A target mean nearest-neighbour distance for Al2Au2C3 (R3m): search over the pressure

The mean nearest-neighbour distance of Al2Au2C3 (R3m) is to be brought to 1.9886 Å, within 0.0008 Å. The required pressure is found by runs with r2SCAN, done in VASP 6.6.1. Calculations can be carried out at 0, 1.5, 3 and 4.5 GPa, and at no other settings.

The first run is made at 0 GPa. It gives 2.0046 Å. 1.5 GPa is chosen next. The reason is that the current value is too high and pressure usually brings the atoms closer together. The run at 1.5 GPa gives 1.9992 Å.

The target is placed at about 4.4 GPa by a straight line through the last two runs. The run at 4.5 GPa, the nearest setting, gives 1.9889 Å. The result is close enough to 1.9886 Å, and the search is complete.